We search for the biaxial strain in the (001) plane that brings the strain normal to the plane of Zn2CdS3 (I-4m2) to 1.3 % within 0.2 %, using PBE in VASP. We can run calculations only at -2, -1, +1 and +2 %.

At -2 %, the first run yields 2.4 %.

The current result is too high, and a crystal that is stretched in a plane usually gets thinner across it. The search therefore tries -1 % next and obtains 1.2 %.

This lies within the tolerance around the target of 1.3 %, so the search stops after two runs.